The aim is to find the biaxial strain in the (10-10) plane that brings the density of TaMoN2 (P6_3/mmc) to 12.3 g/cm³, to within 0.1 g/cm³. Each run is a calculation with PBE in VASP. Calculations are available only at -1.5, -0.75, 0, +0.75 and +1.5 %.

The first run, at +1.5 %, gives 11.8 g/cm³. So far the value is too low. It is known that stretching a crystal usually lowers its density, and this points to 0 % as the next setting. The calculation there gives 12.0 g/cm³. By a linear estimate from the last two runs, the target lies at about −2.25 %. The closest setting that can be used is −1.5 %, and it gives 12.3 g/cm³. The target is reached within the tolerance, and the search finishes here.